At which strain along [100] under uniaxial stress does the density of states near the Fermi level of YNb (Cm) reach 1.30 states/eV per atom, within 0.01 states/eV per atom? This was determined by PBE calculations in CP2K. Only the following settings can be computed: -3, -2, -1 and 0 %.

The search begins at 0 %, where the result is 1.33 states/eV per atom.

With the first run at the outermost setting and its value too high, only settings on the opposite side are left to consider. The next run, at -1 %, gives 1.30 states/eV per atom.

This result is close enough to the target, within the stated tolerance, and the search ends at this point.